At which biaxial strain in the (001) plane does the mean nearest-neighbour distance of AlIn3N4 (Pc) reach 2.011 Å? A deviation of 0.002 Å is allowed. The runs use PBEsol in Quantum ESPRESSO. The settings at which a calculation may be performed are restricted to -1, 0, +1 and +2 %.

The first run is at 0 %. It gives 2.016 Å. So far the result was too high. It is known that stretching a crystal usually moves its atoms apart. That pointed to -1 % as the next setting. The run gave 2.008 Å. Result: no setting fits. The neighbours -1 % and 0 % straddle the target of 2.011 Å. Both miss it by more than the tolerance. The closer value is 2.008 Å, for -1 %. A straight line between the two results reaches the target at about -0.6 %.